### Selecting a crystal with a prescribed ionisation energy from films with (110) faces

Among 10 films with (110) faces, the aim is to find one whose ionisation energy equals 6.13 eV to within 0.07 eV. Candidates are calculated one after another with PBEsol in GPAW. The following table reports the mean nearest-neighbour distance of each candidate from earlier calculations.

| candidate | crystal structure | film | mean nearest-neighbour distance (Å) |
|---|---|---|---|
| LiI(110) | rock salt | 4.3 Å | 2.70 |
| GaCuS2(110) | I-42d | 7.5 Å | 2.24 |
| Rb2IBr(110) | P4/mmm | 10.6 Å | 3.47 |
| HgTe(110) | zinc blende | 9.2 Å | 2.76 |
| BN(110) | zinc blende | 7.7 Å | 1.51 |
| PbS(110) | rock salt | 12.5 Å | 2.75 |
| ZnTe(110) | zinc blende | 17.2 Å | 2.60 |
| GaAs(110) | zinc blende | 16.1 Å | 2.45 |
| Cs2NaScI6(110) | Fm-3m | 12.6 Å | 3.09 |
| TiO2(110) | rutile | 9.7 Å | 1.89 |

Among films with (110) faces, a larger mean nearest-neighbour distance mostly goes with a smaller value of ionisation energy, according to earlier results. The search makes use of this.

The search starts with HgTe(110), whose ionisation energy comes out as 4.90 eV. Because the result is too low, TiO2(110) is calculated next. Its mean nearest-neighbour distance of 1.89 Å is smaller, and it yields 7.45 eV. A straight line through the last two results places the target at a mean nearest-neighbour distance of about 2.34 Å. Of the remaining candidates, GaCuS2(110) comes closest with 2.24 Å, and it gives 5.39 eV. After three runs, the search is closed without a result. The rule used to guide it, combined with the values found, requires a mean nearest-neighbour distance between 1.89 Å and 2.24 Å, and none of the candidates not yet tried lies in that range. Of the crystals computed, GaCuS2(110) came closest, with 5.39 eV.